### Finding the pressure that gives SiS2 (Ibam) a chosen lattice parameter a

We seek the pressure at which SiS2 (Ibam) has a lattice parameter a of 5.1534 Å, within 0.0100 Å. The calculations use PBE+D3(BJ) in VASP. We can run the calculation at 0, 2, 4 and 8 GPa, and at no other setting.

The search begins at 0 GPa. This gives 5.3910 Å. The value so far is too high. We know that pressure usually shortens the lattice parameters. The next setting is therefore 2 GPa. It gives 5.2016 Å. The last step went the right way but not far enough. So the next run is at 8 GPa, further on. It gives 5.1229 Å. From the last two runs, a straight line gives about 5.7 GPa. We take 4 GPa, the nearest setting. It returns 5.1507 Å. That lies within the tolerance. The search took four runs.